This search looked for the biaxial strain in the (001) plane that brought the in-plane stress of Al3GaBi4 (P-43m) to -0.237 GPa, with a tolerance of 0.060 GPa, using PBEsol in GPAW 26.7.0. The set of settings at which runs could be made was restricted to -1, -0.5, +0.5 and +1 %.

Starting at -1 %, the calculated value was -0.592 GPa.

Because more stretching needs more tensile stress, a result that was too low indicated which side to search next. The workflow ran -0.5 % and obtained -0.260 GPa. This was within the tolerance of the target, and the search ended after two runs.